Out of 9 single layers, which has an electron affinity of 3.46 eV, within 0.07 eV? I computed candidates one after another with vdW-DF-cx in SIESTA. Relaxation was done separately, with r2SCAN+D3(BJ). Each candidate's band gap, from earlier calculations:

```
candidate	band gap (eV)
HfSn2SeS5	0.74
AlTe	1.95
GaSe	2.21
ZrHf2Se2S4	0.90
Hf2Se3S	0.74
Zr3Hf2S10	1.14
In6Se5S	1.69
BiSb5Te9	0.76
Hf4Se3S5	0.90
```

Among single layers, those with a larger band gap have mostly had a smaller electron affinity in earlier results. That guides which candidate to try.

First candidate Zr3Hf2S10, result 5.23 eV. Too high. A larger band gap should help, so GaSe (2.21 eV) comes next and yields 3.51 eV. So this one matches 3.46 eV, and the search ends here.